Among 10 crystals of space group Pm-3m, one with a bulk modulus within 7.0 GPa of 205.7 GPa is sought. Calculations are performed with MACE-MPA-0 in MACE for a single candidate at a time.

The candidates and their mean nearest-neighbour distance, as known from earlier calculations, are given in the table below.

<table>
<tr><th>candidate</th><th>mean nearest-neighbour distance (Å)</th></tr>
<tr><td>ScAl3N4</td><td>2.1143</td></tr>
<tr><td>Ta3NbC4</td><td>2.2402</td></tr>
<tr><td>ZnCo3C</td><td>2.0221</td></tr>
<tr><td>Ba3CdO4</td><td>2.7171</td></tr>
<tr><td>VFe3N</td><td>2.0249</td></tr>
<tr><td>Li12Bi3Sb</td><td>2.8762</td></tr>
<tr><td>Sc3InO</td><td>2.4244</td></tr>
<tr><td>Sc3GaO</td><td>2.3687</td></tr>
<tr><td>Ca4Te3Se</td><td>3.1510</td></tr>
<tr><td>Sc3AlO</td><td>2.3801</td></tr>
</table>

The choice of candidates is guided by earlier results for crystals of space group Pm-3m, in which a larger mean nearest-neighbour distance mostly accompanies a lower bulk modulus.

The search begins with Ca4Te3Se, which gives 38.2 GPa. The value is below the target. A smaller mean nearest-neighbour distance is therefore sought, and Sc3InO (2.4244 Å) is calculated next, giving 92.9 GPa. This is too low, so a crystal with a smaller mean nearest-neighbour distance is taken next. The choice is VFe3N, with a mean nearest-neighbour distance of 2.0249 Å, and it gives 201.9 GPa. It is thus the crystal that was sought, and the search ends here.